# Finding a crystal with a chosen density among crystals of space group Cm

Calculations with r2SCAN in VASP are used to find which of 16 crystals of space group Cm reaches a density of 4.5 g/cm³, within 0.3 g/cm³. We go through the candidates one by one.

Each candidate comes with a known mean atomic mass, as listed here.

```
candidate       mean atomic mass (u)
AlGa5In2As8                    75.29
Ge2As2Te3S2                    82.45
MgZn6SnO8                      41.46
AlGa2InP4                      50.64
Al3Ga2InAs5P                   61.73
Ag2HgSiSe3O                    87.17
HfTiSi3Ge                      63.87
Ga5Sb4As                       91.06
Al2Ga3InP6                     46.98
Al8In2Sb2As3P5                 53.43
W4MoN5                         90.13
Si2Ge2PbC                      70.11
Mg7Te5SeS                      65.65
W3Si5Ge                        84.95
VW3Si7Ge                       72.64
Al3InBP5                       36.14
```

We can make use of earlier results for crystals of space group Cm. In those, the mean atomic mass and the density mostly rise together, so a higher mean atomic mass points to a higher density. We begin with HfTiSi3Ge. Its density comes out as 6.8 g/cm³. That is too high, so next we pick a crystal with a lower mean atomic mass: AlGa2InP4, at 50.64 u. It gives 3.9 g/cm³. Drawing a straight line through the last two results, we expect the target near a mean atomic mass of 53.38 u. The closest remaining candidate is Al8In2Sb2As3P5 at 53.43 u, and it gives 3.7 g/cm³. The rule of thumb fails for Al8In2Sb2As3P5. Its result lies further from the target, so the mean atomic mass does not tell the whole story. We go on. We are below the target, so the next crystal should have a higher mean atomic mass. Al3Ga2InAs5P fits, with 61.73 u, and gives 4.4 g/cm³. The result lies within the tolerance, so we have found the crystal we wanted after four runs.